Search among antimony-doped crystals that contain phosphorus for a given substitution energy

For 11 antimony-doped crystals that contain phosphorus, the aim is to find one with a substitution energy of -0.5 eV (tolerance 0.1 eV). The substitution energy was obtained one candidate at a time, using r2SCAN in the unnamed code.

The following table lists the previously calculated change in volume per atom of each candidate.

| candidate | crystal structure | defect | change in volume (%) |
|---|---|---|---|
| Sc2BiP | P6_3/mmc | Sb-doped, cell of 32 atoms | -0.31 |
| InP | zinc blende | Sb-doped, cell of 32 atoms | 1.53 |
| Zn2PN3 | Cmc2_1 | Sb-doped, cell of 36 atoms | 6.85 |
| Mg2Si2AsP3 | C2 | Sb-doped, cell of 32 atoms | 2.28 |
| Nb4As3P | Cm | Sb-doped, cell of 48 atoms | 1.34 |
| GaP | zinc blende | Sb-doped, cell of 54 atoms | 1.39 |
| In6As5P | P3m1 | Sb-doped, cell of 48 atoms | 0.93 |
| BP | wurtzite | Sb-doped, cell of 72 atoms | 1.32 |
| Cu3PSe4 | I-42m | Sb-doped, cell of 40 atoms | 2.11 |
| In3AgP2Te2 | P-4m2 | Sb-doped, cell of 32 atoms | 1.33 |
| Mg4P2Se | P4/mmm | Sb-doped, cell of 28 atoms | 2.43 |

Among antimony-doped crystals that contain phosphorus, change in volume per atom and substitution energy mostly rise together according to earlier results. This trend was used to pick the next candidate. For Sb-doped BP, taken as the first candidate, 2.6 eV is obtained. As the result is above the target, Sb-doped Sc2BiP was chosen next for its smaller change in volume per atom (-0.31 %). This gives -0.6 eV. With the target of -0.5 eV matched within tolerance, the search ends at this crystal after two runs.